Here the task is to find which biaxial strain in the (001) plane gives Nb3Si (Pm-3n) a density of states near the Fermi level of 1.276 states/eV per atom, within 0.008 states/eV per atom, and PBEsol calculations in VASP do the work. What we have to work with is a fixed set of settings, namely -2.25, -1.5, -0.75 and 0 %.

Our opening run at 0 % yields 1.308 states/eV per atom.

The first run lay at the limit of the available settings, and its value is too high. Of the settings left, -0.75 % is taken next. The result is 1.279 states/eV per atom. That result is within the tolerance, and the search ends.